The task: find one of 10 crystals of space group P4/mmm that contain gold whose elastic constant C13 is 43.58 GPa, within 5.00 GPa. We calculate candidates one by one with PET-OMat-S in UPET.

Earlier work gives us the formation energy for all candidates. The table collects them.

\begin{tabular}{lr}
\hline
candidate & formation energy (eV/atom) \\
\hline
V2FeAu & 0.0166 \\
GaAuRe2 & 0.4937 \\
In4NiAu & -0.1920 \\
FeNiAu2 & 0.1288 \\
CsRbAu2 & -0.3158 \\
Zn2CrAu & 0.0279 \\
Cs2InAuI6 & -0.9314 \\
K2InAuI6 & -0.8428 \\
Rb2InAuI6 & -0.8795 \\
Mg6CuAu & -0.1607 \\
\hline
\end{tabular}

Earlier data on crystals of space group P4/mmm that contain gold show a trend. Those with a higher formation energy mostly also have a higher elastic constant C13. We let this trend guide the search.

The first candidate is CsRbAu2. Its elastic constant C13 comes out as 6.51 GPa.

Too low. V2FeAu has a higher formation energy, 0.0166 eV/atom. Its result is 138.43 GPa.

The linear estimate gives a formation energy of about −0.2224 eV/atom. Of the crystals left, In4NiAu lies nearest, at −0.1920 eV/atom. We get 44.71 GPa.

That matches the target of 43.58 GPa, and we stop here after three runs.